This search looks among 17 carbon interstitials for one with a defect formation energy of 2.574 eV, within 0.200 eV. Candidates are calculated one by one with PET-OMAD-S in UPET 0.3.1.

The table below shows the maximum shift of a host atom for each candidate. The values come from earlier calculations.

| candidate | crystal structure | defect | max. shift of a host atom (Å) |
|---|---|---|---|
| ZrHf3N4 | Pmmm | C interstitial, cell of 33 atoms | 1.409 |
| NbC | I4/mmm | C interstitial, +1.6% biaxial strain in the (001) plane, cell of 33 atoms | 0.385 |
| TiVC2 | R-3m | C interstitial, cell of 29 atoms | 0.468 |
| Mg3ZnN | Pm-3m | C interstitial, cell of 41 atoms | 0.131 |
| Si7C | P-43m | C interstitial, cell of 33 atoms | 1.115 |
| Zr2Al | I4/mcm | C interstitial, −0.8% biaxial strain in the (001) plane, cell of 25 atoms | 0.251 |
| MoB2 | P6/mmm | C interstitial, cell of 25 atoms | 0.478 |
| WMo5 | P4/mmm | C interstitial, cell of 25 atoms | 0.362 |
| TiMo6 | C2/m | C interstitial, cell of 29 atoms | 0.372 |
| ZrNbN2 | Pmma | C interstitial, cell of 33 atoms | 0.662 |
| MoN | P6_3/mmc | C interstitial, cell of 33 atoms | 0.502 |
| Tl2Au | I4/mcm | C interstitial, cell of 25 atoms | 0.507 |
| Nb2AlC | P6_3/mmc | C interstitial, −0.75% biaxial strain in the (0001) plane, cell of 33 atoms | 0.190 |
| AlPtMo6 | Pm-3 | C interstitial, cell of 33 atoms | 0.389 |
| ZrTiH2 | Pmmm | C interstitial, cell of 33 atoms | 0.118 |
| Ti2SnC | P6_3/mmc | C interstitial, +1.6% biaxial strain in the (0001) plane, cell of 33 atoms | 0.648 |
| MgAg | R-3m | C interstitial, cell of 33 atoms | 0.208 |

For carbon interstitials, earlier results link the maximum shift of a host atom and the defect formation energy. A larger maximum shift of a host atom mostly means a higher defect formation energy. The choice of candidates follows this rule. The search begins with the C interstitial in TiVC2. Its defect formation energy is 2.924 eV. Since the value is too high, we move to a smaller maximum shift of a host atom. The candidate is the C interstitial in AlPtMo6 (0.389 Å), which gives 2.554 eV. This crystal meets the target. The search took two runs.